**Searching crystals of space group P4/mmm for a crystal of given density**

Out of 13 crystals of space group P4/mmm, which has a density of 8.245 g/cm³, within 0.200 g/cm³? I computed candidates one after another with SevenNet-l3i5 in SevenNet 0.13.0. Candidates and their known mean atomic mass:

```
candidate  mean atomic mass (u)
Ti2TaAl3                     60
Ti2GePbO6                    47
NbO2F                        36
Co5Pd                        67
La6SnPb                     145
Zr3TiO8                      37
TaNbC2                       74
MgGaHC                       27
NaZr2BiO6                    51
TiCrN2                       32
BaRu2PbO6                    64
La2ScAlO6                    45
CoRuSi2                      54
```

For crystals of space group P4/mmm, previous calculations show mean atomic mass and density mostly rising together: a higher mean atomic mass, a higher density. The choice follows from that.

CoRuSi2 goes first and gives a density of 7.425 g/cm³. Too low. A higher mean atomic mass should help, so the next candidate is Co5Pd, with a mean atomic mass of 67 u. It gives 9.355 g/cm³. A linear estimate from the last two points gives a mean atomic mass of about 60 u. Ti2TaAl3 (60 u) is nearest and gives 5.983 g/cm³. Fell short. Next, BaRu2PbO6, whose mean atomic mass is higher at 64 u, gives 8.178 g/cm³. So this one matches 8.245 g/cm³, and the search ends here.